Among 16 crystals of space group Cc, a crystal with a band gap of 0.847 eV, within 0.100 eV, was sought. Candidates were calculated one after another using PBEsol in VASP.

The following values of formation energy, one per candidate, came from earlier calculations.

| candidate | formation energy (eV/atom) |
|---|---|
| ZrSnTeSeS2 | -0.786 |
| Ga3As2P | -0.341 |
| SiGe5P8 | 0.119 |
| ScAlGaN3 | -1.274 |
| BaTeSe | -1.246 |
| Si3GeC2 | 0.101 |
| AlGa2P3 | -0.458 |
| Li2GeS3 | -0.909 |
| BiSbSe3 | -0.232 |
| AlAsN2O | -0.909 |
| Ag2PbTe3 | -0.011 |
| Li2HgSiTeSe3 | -0.634 |
| BaPI | -0.813 |
| InCuTeS | -0.348 |
| SrGa2O4 | -2.301 |
| TiMoN2 | -1.202 |

Among crystals of space group Cc, a higher formation energy had mostly gone with a smaller band gap in earlier results, and the choice was guided by this. The first calculation, for BiSbSe3, gave 0.224 eV. Being too low, the value called for a crystal with a lower formation energy. Li2HgSiTeSe3, at -0.634 eV/atom, was chosen and gave 0.910 eV. Its result lay close enough to the target of 0.847 eV, so this was the crystal that was looked for.